Question: at what biaxial strain in the (010) plane does the minimum direct gap of Al3Ga2InP6 (Pm) reach 1.45 eV, within 0.01 eV? I answered this with PBE calculations in CP2K 2026.2. Before these calculations, all crystal structures were relaxed with PBEsol. The setting can only take the values 0, +0.5, +1 and +1.5 %.

I began at 0 % and got 1.56 eV. Result of the first run is too high, and it was taken at the outermost setting. The search therefore continues on the only side left, with +0.5 %, giving 1.53 eV.

A straight-line estimate through the last two runs gives about +1.83 %. Running the nearest setting, +1.5 %, yields 1.45 eV. This meets the target within the tolerance. Total: three runs.